Aim of these runs: find the biaxial strain in the (010) plane at which the in-plane stress of Al4NiPt2Ru (Cmmm) comes to 1.046 GPa within 0.100 GPa. Method: PET-OMat-S, program: UPET. I can only run the calculations at -2, -1, +1 and +2 %.

Run 1, at +2 %, gives 1.425 GPa. The last result is too high, and more stretching needs more tensile stress. I therefore chose +1 % as the next setting. Result: 1.087 GPa. That is within the tolerance, so I stop here after two runs.